Candidates from 8 crystals of four elements are calculated one by one with G0W0@PBE in ABINIT 10.8.3 until one has a band gap of 1.071 eV within 0.070 eV. All crystal structures were relaxed beforehand with r2SCAN. The table gives the known mean atomic mass of each candidate.

```
candidate  structure  mean atomic mass (u)
Al2CuAgO4      P-6m2                  36.2
CsSnI2Br      P4/mmm                 117.1
SrAlGeH         P3m1                  47.1
SrAlSiH         P3m1                  35.9
RbTiCuN2       P-4m2                  45.0
AlGaBN3         P3m1                  24.9
CsPbICl2      P4/mmm                 107.6
CuAgBi2O4      P-6m2                  81.7
```

For crystals of four elements, earlier results indicate that the band gap is mostly smaller where the mean atomic mass is higher. This guides the choice.

First, AlGaBN3 is calculated, giving 4.006 eV.

Since the result is too high, we turn to a higher mean atomic mass and take CsSnI2Br (117.1 u). It gives 0.830 eV.

A straight line through the last two points gives a mean atomic mass of about 110.1 u. We take CsPbICl2, whose mean atomic mass of 107.6 u is nearest among those left, and obtain 2.644 eV.

The search stopped without a match. A mean atomic mass between 107.6 u and 117.1 u would be expected from the results and the guiding rule, but no candidate left to try falls in that range. The value closest to it was 0.830 eV, obtained for CsSnI2Br.